Which of the crystals of space group Imm2 has the wanted longitudinal speed of sound

The question is which of 9 crystals of space group Imm2 has a longitudinal speed of sound of 3.981 km/s, within 0.100 km/s. We calculate the longitudinal speed of sound with PET-OMAD-S in UPET, one candidate at a time.

So before starting, here is the volume per atom of each candidate, as found in earlier calculations.

\begin{tabular}{lr}
\hline
candidate & volume per atom (Å³) \\
\hline
ZrHfSi2SeS & 17.1 \\
In5SbAs4 & 29.4 \\
Si3GeC2 & 13.1 \\
Sc2GeSeS3 & 20.6 \\
Ti2RuMoN2 & 11.4 \\
In5Sb2P3 & 28.7 \\
Cd2HgSeS2 & 26.0 \\
Si2Ge3Sn & 23.4 \\
HfTaMoC3 & 11.1 \\
\hline
\end{tabular}

We can lean on what is known for crystals of space group Imm2. There, those with a larger volume per atom have mostly shown a lower longitudinal speed of sound, and this guides the choice.

So we try Si3GeC2 first, and the longitudinal speed of sound is 8.770 km/s. Since that's too high, we look for a larger volume per atom. For In5SbAs4 the volume per atom is 29.4 Å³, and the result is 3.799 km/s. Using a straight line through the two latest results, we'd want a volume per atom of about 28.8 Å³. Among those left, In5Sb2P3 is nearest at 28.7 Å³, and its result is 4.010 km/s. So this crystal is the match, and the search ends after three runs.